## The biaxial strain in the (0001) plane that gives CdPtF6 (R-3) a chosen in-plane stress

The aim is to find the biaxial strain in the (0001) plane at which the in-plane stress of CdPtF6 (R-3) reaches −0.49 GPa, within 0.08 GPa. Calculations with PBEsol in the unnamed plane-wave code answer this. Runs were possible only at the settings -2.4, -1.2, +1.2 and +2.4 %.

We begin at +1.2 %. The result is 0.26 GPa. The value obtained so far is too high. Since more stretching needs more tensile stress, the search moves to −2.4 %. This run gives −0.75 GPa. Fitting a straight line to the last two runs points to about −1.5 %. We take −1.2 % as the nearest option. The result is −0.33 GPa. The target of −0.49 GPa is not reached within the tolerance by any available setting. It lies between the results of the neighbouring settings −2.4 % and −1.2 %. The nearer result is −0.33 GPa, obtained with −1.2 %. A linear estimate places the target at about −1.7 %.